Searching among films with (100) faces that contain germanium for a chosen ionisation energy

Which of 15 films with (100) faces that contain germanium has an ionisation energy of 4.684 eV, within 0.040 eV? We answer this by calculating candidates one by one with PBE in GPAW.

Earlier calculations provide the band gap of each candidate, and we list these values here.

| candidate | crystal structure | film | band gap (eV) |
|---|---|---|---|
| Sr3Cd3Ge3Te8S4(100) | – | 13 Å, S at the surface | 0.804 |
| Sc2GeTe4(100) | I-4m2 | 8.9 Å | 0.604 |
| Si2Ge(100) | C2/m | 17.7 Å, H-capped | 0.802 |
| Si4Ge(100) | C2/m | 16.9 Å, H-capped | 0.899 |
| Si3GeSn2(100) | Imm2 | 4.2 Å, H-capped | 1.297 |
| Mg6SiGeSn(100) | Imm2 | 9.2 Å | 0.405 |
| Si3GeC2(100) | C2 | 10.2 Å | 0.214 |
| SiGe4(100) | C2/m | 5.8 Å, H-capped | 1.599 |
| Si3Ge2Sn(100) | Imm2 | 4.1 Å, H-capped | 1.527 |
| ZrGeO4(100) | Cmmm | 9.9 Å | 0.533 |
| MgGeN2(100) | Pna2_1 | 13.9 Å | 1.327 |
| Ge5C(100) | Imm2 | 3.8 Å | 0.741 |
| Ge3Sn(100) | Pmn2_1 | 6.3 Å, H-capped | 1.709 |
| Ge5Sn(100) | C2/m | 12.5 Å, H-capped | 0.171 |
| Ge3SnPb2(100) | I-4m2 | 4.5 Å | 0.327 |

Earlier results help here. Among films with (100) faces that contain germanium, those whose band gap is larger mostly have an ionisation energy that is higher, and this guides the choice. The search opens with Si2Ge(100), whose ionisation energy is 4.533 eV. Being below the target, this points to a larger band gap, so we try Si4Ge(100) at 0.899 eV. It yields 4.664 eV. It matches the target of 4.684 eV, and the search stops with this crystal.